I wanted one of 12 crystals that contain zirconium with a transverse speed of sound of 6.937 km/s, within 0.070 km/s. The candidates were calculated one by one with PBEsol in VASP. The table lists the mean atomic mass of each candidate, which was known beforehand:

| candidate | mean atomic mass (u) |
|---|---|
| Zr3NbC4 (Pm-3m) | 51.83 |
| Zr3CN2 (P-3m1) | 52.28 |
| ZrHfO4 (I-4m2) | 55.62 |
| ZrHf3N4 (Cmmm) | 85.34 |
| Zr3Sn3N8 (R-3m) | 52.99 |
| Zr2BC (P-3m1) | 51.32 |
| ZrHfN2 (Pmmn) | 74.43 |
| ZrV3N4 (Pm-3m) | 37.51 |
| ZrHfN2 (R-3m) | 74.43 |
| Sc2ZrB6 (R-3m) | 27.33 |
| ZrTaB2 (P4/mmm) | 73.45 |
| Zr2Nb2CN (P4mm) | 65.71 |

Among crystals that contain zirconium, the earlier data show mean atomic mass and transverse speed of sound mostly moving in opposite directions: a higher mean atomic mass usually means a lower transverse speed of sound. The choice of candidates follows that.

Starting with Zr2BC, the calculated transverse speed of sound is 4.226 km/s.

The value falls short, so the search moves to a lower mean atomic mass. Sc2ZrB6, with 27.33 u, comes out at 6.943 km/s.

This crystal fits 6.937 km/s, which means the search is over after two runs.